Crystals of space group R3m screened by Young's modulus

The search covers 12 crystals of space group R3m. Goal: a Young's modulus of 37.1 GPa, within 3.0 GPa. Each candidate is run separately with SevenNet-l3i5+D3(BJ) in SevenNet. The mean nearest-neighbour distance of every candidate is known from earlier calculations and listed below.

| candidate | mean nearest-neighbour distance (Å) |
|---|---|
| InBiTeSe2 | 2.89 |
| Zn3AlGaO6 | 1.95 |
| CeZrS2O2 | 2.36 |
| Cs2SI3Br3 | 2.92 |
| BaSrSO | 2.80 |
| AlInCdO4 | 2.01 |
| Ga3In2SbAs4 | 2.54 |
| Cs2HfI3Cl3 | 2.91 |
| AlSbTeSe2 | 2.72 |
| BiSbSe3 | 2.87 |
| BiSbTe3 | 3.06 |
| BiSbTeSe2 | 2.91 |

In earlier results on crystals of space group R3m, mean nearest-neighbour distances and Young's moduli mostly move in opposite directions: a larger mean nearest-neighbour distance, a lower Young's modulus. That guides the choice.

Cs2SI3Br3 comes first, with a Young's modulus of 8.3 GPa. The last result is below the target, so the search moves to a smaller mean nearest-neighbour distance. Ga3In2SbAs4, with 2.54 Å, gives 58.0 GPa. Joining the last two results by a straight line points to a mean nearest-neighbour distance of roughly 2.70 Å. AlSbTeSe2 lies nearest with 2.72 Å and yields 37.1 GPa. That matches 37.1 GPa within the tolerance, so this is the crystal.